### Screening of films with (001) faces that contain oxygen for a target band gap

Among 12 films with (001) faces that contain oxygen, a crystal with a band gap of 2.099 eV within 0.100 eV is sought. The candidates are calculated one after another with LDA in VASP. As a starting point, the mean nearest-neighbour distance of each candidate, as determined in earlier calculations, is shown below.

```
candidate      crystal structure                     film  mean nearest-neighbour distance (Å)
BaSrIrO4(001)                  –  13 Å, Sr at the surface                                2.171
MgCuO2(001)             I4_1/amd                    6.8 Å                                2.001
TiO2(001)               P4_2/mnm                    7.3 Å                                1.854
MgSiO3(001)                 Pnma                    9.5 Å                                1.802
MgTi2O5(001)                Cmcm                    4.9 Å                                1.801
Ba2SnO4(001)                   –  13 Å, Ba at the surface                                2.239
SiO2(001)               P4_32_12                   15.5 Å                                1.598
Ta2O5(001)                  C2/m                   13.8 Å                                1.894
Mg2SeO(001)                    –   8 Å, Se at the surface                                2.348
Mg2SO(001)                     –    8 Å, S at the surface                                2.116
Ba2IrO4(001)                   –  13 Å, Ba at the surface                                2.189
MgO(001)                       –    8 Å, O at the surface                                2.074
```

In earlier results for films with (001) faces that contain oxygen, crystals with a larger mean nearest-neighbour distance were mostly found to have a smaller band gap, and this was taken into account in choosing the next candidate. Calculation of BaSrIrO4(001) as the first candidate yields 0.000 eV. The result lies below the target. Accordingly, Ta2O5(001), whose mean nearest-neighbour distance of 1.894 Å is smaller, is calculated next and gives 2.056 eV. The target of 2.099 eV is reached within the tolerance, and the search was completed after two runs with this crystal.